## Looking through crystals of space group P6/mmm for a target value of Young's modulus

Target: a Young's modulus of 51.6 GPa, within 9.0 GPa, for one of 12 crystals of space group P6/mmm. Calculations are done one at a time with PBEsol in VASP 6.6.1. The table below gives the mean nearest-neighbour distance of the candidates as found in earlier calculations.

| candidate | mean nearest-neighbour distance (Å) |
|---|---|
| WSe3 | 2.45 |
| YGa2 | 2.65 |
| WO3 | 1.91 |
| CaHg2 | 3.00 |
| YZn5 | 2.63 |
| RhPb | 2.77 |
| LaCu5 | 2.57 |
| TiCu2 | 2.45 |
| SrHg2 | 3.07 |
| WS3 | 2.32 |
| LiCu2 | 2.42 |
| Hf3NbB8 | 2.02 |

For crystals of space group P6/mmm, earlier results link a larger mean nearest-neighbour distance with a lower Young's modulus in most cases. Candidates are picked with this in mind.

First candidate: LiCu2, with a Young's modulus of 62.4 GPa.

The result is above target. Next comes TiCu2, whose mean nearest-neighbour distance is larger at 2.45 Å, and it gives 168.7 GPa.

TiCu2 does not fit the trend and moves the value away from the target. The mean nearest-neighbour distance cannot be the whole story. To bring the value down, RhPb is chosen (mean nearest-neighbour distance 2.77 Å, larger). Result: 154.2 GPa.

Since the value is too high, a crystal with a larger mean nearest-neighbour distance is chosen next. This is CaHg2, with 3.00 Å, and it gives 53.8 GPa.

This crystal fits the target, and the search ends after four runs.